## Finding the biaxial strain in the (0001) plane that gives SrMgSe2 (R-3m) the wanted density

At which biaxial strain in the (0001) plane does SrMgSe2 (R-3m) have a density of 4.39 g/cm³? We accept a deviation of 0.01 g/cm³. The calculations use PBE in GPAW. Only the settings -1.5, -0.75, 0, +0.75 and +1.5 % can be used for the runs.

The search starts at 0 %, with a result of 4.34 g/cm³. So far the result is too low. We use a known fact here: stretching a crystal usually lowers its density. This points to -1.5 %, which gives 4.43 g/cm³. A straight line through the last two points crosses the target near -0.83 %. The closest setting we can run is -0.75 %. It gives 4.39 g/cm³. The result is within the tolerance. The search is done.

Here are all the runs, listed in the order in which they were done.

| strain (%) | density (g/cm³) |
|---|---|
| 0 | 4.34 |
| -1.5 | 4.43 |
| -0.75 | 4.39 |